The band gap of Na2SO4 (Fddd) as a function of biaxial strain in the (001) plane

At which biaxial strain in the (001) plane does the band gap of Na2SO4 (Fddd) reach 5.831 eV, within 0.020 eV? I answer this question with calculations using r2SCAN in VASP 6.6.1. Calculations are available only at the following settings: -1.5, 0, +1.5 and +3 %.

The run at +1.5 %, with which I began, gives 5.896 eV. The value is above the target, and a single run does not show which way to go. A second calculation at -1.5 % gives 6.137 eV.

The straight line through the previous two results meets the target near +2.3 %. I chose +3 % as the closest setting and obtained 5.780 eV. I have to conclude that none of the available settings is within the tolerance. The results for the neighbours +1.5 % and +3 % bracket the target of 5.831 eV. Of these, +3 % comes closest, giving 5.780 eV. A straight line through the two results would meet the target at roughly +2.3 %.